## Tuning the lattice parameter c of VWC2 (Pmm2) by share of C replaced by B

This search concerned the share of C replaced by B needed for VWC2 (Pmm2) to reach a lattice parameter c of 4.947 Å, within 0.002 Å. The lattice parameter c was calculated with SevenNet-l3i5, using SevenNet 0.13.0. The calculations were restricted to the settings 0, 6.25, 12.5 and 25 %, and no other values were accessible.

The search began at 25 %, which gave 4.961 Å. At the outermost setting the value was too high. This left the settings on one side only, and of these 6.25 % was taken next. It gave 4.937 Å. Drawing a straight line through the last two results placed the target near 14.1 %. The closest setting available was 12.5 %, and it gave 4.948 Å. This was within the tolerance, and the search ended there.